Calculations with PBE, run in CP2K, can tell us at which biaxial strain in the (010) plane the minimum direct gap of ZrHf3O8 (C222) comes to 4.067 eV, within a tolerance of 0.020 eV. The crystal structures used here had been relaxed beforehand with a different method, PBEsol. It helps to keep in mind that the calculations cover just -1, 0, +1 and +2 %, and nothing beyond these settings.

The first run, at 0 %, gives 4.354 eV.
That is too high, and a single run does not show which way to move, so a second run is made at +1 %. It gives 4.204 eV.
Following a straight line through the latest two runs leads to roughly +1.9 %. At +2 %, the closest setting, the value is 4.064 eV.
With this, the target of 4.067 eV is met within the tolerance, and no further runs are needed.